### Screening crystals that contain caesium for a target band gap

The search covers 10 crystals that contain caesium. The target is a band gap of 3.7 eV with a tolerance of 0.2 eV, and each candidate is calculated singly with PBE+D3(BJ) in CP2K 2026.2. The mean nearest-neighbour distance of every candidate is known from earlier calculations. The following table collects these values.

```
candidate,mean nearest-neighbour distance (Å)
CsK2Na (P4/mmm),4.31
CsRbCl2 (P4/mmm),3.51
Cs3GaCl6 (Fm-3m),2.79
CsRbF2 (P4/mmm),2.94
CsPbBr2Cl (P4/mmm),3.14
CsRbGeF6 (F-43m),2.14
Cs5RbCl6 (P-3m1),3.45
CsK3 (P4/mmm),4.58
CsCl (CsCl type),3.58
Cs2Pb2I3Cl3 (P-4m2),3.19
```

Earlier work on crystals that contain caesium links the mean nearest-neighbour distance to the band gap inversely. Where the mean nearest-neighbour distance is larger, the band gap mostly falls. This guides the selection.

For the first candidate, Cs2Pb2I3Cl3, the band gap is 1.7 eV. The target lies above this value. The next crystal should have a smaller mean nearest-neighbour distance, and Cs3GaCl6, at 2.79 Å, is chosen. Its result is 3.6 eV. With this result the sought crystal is found. The search is complete.